**Which strain along [11-20] under uniaxial stress gives Y3AlO6 (R3) the desired minimum direct gap**

Target: a minimum direct gap of 6.65 eV for Y3AlO6 (R3), within 0.01 eV. Setting: strain along [11-20] under uniaxial stress. Method: HSE06@PBE in GPAW. The crystal structures were relaxed with PBEsol beforehand. Calculations are available only at -3.6, -2.4, -1.2 and 0 %.

The first run, at 0 %, gives 6.48 eV. The search began at an end of the available settings. That result falls short of the target. The next candidate is -2.4 %, on the only side left. It yields 6.62 eV.

This moves toward the target but falls short. At -3.6 %, further on, the result is 6.65 eV. This is within the tolerance of the target, so the search stops.